# Adjustment of pressure to reach a chosen density for Ni6Si2Ge (P-6)

For Ni6Si2Ge (P-6), the pressure is sought at which the density comes to 8.8 g/cm³, with a tolerance of 0.1 g/cm³. Each run uses PBEsol as implemented in VASP 6.6.1. The available runs are restricted to the settings 0, 5, 10, 15 and 20 GPa.

At 0 GPa, the first run yields 8.1 g/cm³. The last value was too low. Because pressure raises the density, the search continued at 10 GPa, where the value is 8.5 g/cm³. Since the last step did not go far enough, the setting is advanced to 15 GPa, which yields 8.6 g/cm³. Drawing a straight line through the two most recent results gives about 25.0 GPa for the target. The run at 20 GPa, the nearest available setting, gives 8.8 g/cm³. This lies within the tolerance, and the search is complete after four runs.